The biaxial strain in the (0001) plane giving a mean nearest-neighbour distance of 2.7611 Å ± 0.0007 Å for Rb4TiPtBr12 (P-3m1) is sought. Runs are made with CHGNet 0.3.0+D3(BJ) in the chgnet package. Only the settings -1.6, -0.8, 0, +0.8 and +1.6 % are available for calculation.

Starting at 0 %, a value of 2.7587 Å is found. Because stretching a crystal usually moves its atoms apart, and the value obtained so far is too low, the search was moved to +0.8 %. This run gave 2.7612 Å. The value is within the tolerance, and the search was stopped here, after two runs.